For VCo2Sn (Heusler), the share of V replaced by Ti giving a volume per atom of 13.167 Å³ within 0.020 Å³ is located with PBEsol calculations in VASP. Runs exist for 0, 25, 50, 75 and 100 % and for no other setting.

Starting at 75 %, the result is 13.415 Å³. The value is too high. Since a single run gives no direction, a second run follows at 100 %, giving 13.535 Å³. A linear estimate from the last two runs puts the target at about 23 %. The nearest setting available is 25 %, which gives 13.180 Å³. The result matches the target of 13.167 Å³ within tolerance, and no further runs are needed.